This section searches 11 crystals that contain lead for one with a minimum direct gap of 2.99 eV to within 0.09 eV, calculating the minimum direct gap of each candidate in turn with PBE in FLEUR MaX-R8.1. Lattice parameters and atomic positions come from an earlier relaxation with PBEsol. The mean atomic mass of each candidate is already known:

```
candidate          structure  mean atomic mass (u)
Ca2ZrPbO6              Fm-3m                    47
SrTi2PbO6              Fm-3m                    49
CdPbSeS                  R3m                   108
MgPb3S4                 R-3m                    97
Ba2ZrPbO6              Fm-3m                    67
TiSnPb2O6               P4mm                    68
RbPb2AsBr2             P-6m2                   122
CaSnPbCl6               P312                    64
Cd5PbSe4S2                Cm                    96
PbZrO3      cubic perovskite                    69
CdPbTe2                  R3m                   144
```

Earlier results for crystals that contain lead show that those with a higher mean atomic mass mostly have a smaller minimum direct gap. This guides the choice of candidates. Starting with Cd5PbSe4S2 gives 1.40 eV. The result is too low. Ca2ZrPbO6, with a lower mean atomic mass of 47 u, follows and gives 3.04 eV. This crystal satisfies the tolerance for the target value 2.99 eV, which ends the search after two runs.